**Crystals with the zinc-blende structure screened for a wanted band gap**

Which of 10 crystals with the zinc-blende structure has a band gap of 0.608 eV, within 0.050 eV? We calculated the band gap with PBE in Elk, one candidate at a time. Structural relaxation had been done with r2SCAN before these calculations. The table lists the mean atomic mass of each candidate, which was already known.

```
candidate  mean atomic mass (u)
GaP                       50.35
HgTe                     164.09
HfC                       95.25
TaC                       96.48
InAs                      94.87
SnC                       65.36
AlSb                      74.37
HgS                      116.33
ZnTe                      96.49
InP                       72.90
```

Earlier results for crystals with the zinc-blende structure show that those with a higher mean atomic mass mostly have a smaller band gap. We used this to guide the choice. For HgTe, the first candidate, the band gap is 0.000 eV. The value is too low. The next candidate, HgS, has a lower mean atomic mass of 116.33 u and gives 0.000 eV. To raise the result, we chose InAs, whose mean atomic mass is lower (94.87 u). This gives 0.000 eV. The result falls short of the target. SnC, with its lower mean atomic mass of 65.36 u, gives 0.742 eV. A straight line through the last two results points to a mean atomic mass near 70.69 u. The nearest candidate left is InP (72.90 u), and it gives 0.592 eV. This is the crystal that was sought.